### ScAlInN3 (C2/m): finding the biaxial strain in the (100) plane that gives the wanted volume per atom

At what biaxial strain in the (100) plane does the volume per atom of ScAlInN3 (C2/m) reach 10.914 Å³, within 0.020 Å³? We answer this with SevenNet-l3i5 calculations in SevenNet 0.13.0. Pick from -3.6, -2.4, -1.2 and 0 %. Those are the only settings we can run.

At −1.2 %, the first run gives 11.053 Å³. The last value was too high. Since stretching a crystal usually gives it more volume, the right move is toward −2.4 %. The result there is 10.910 Å³. The search ends here, after two runs, since this result meets the target within the tolerance.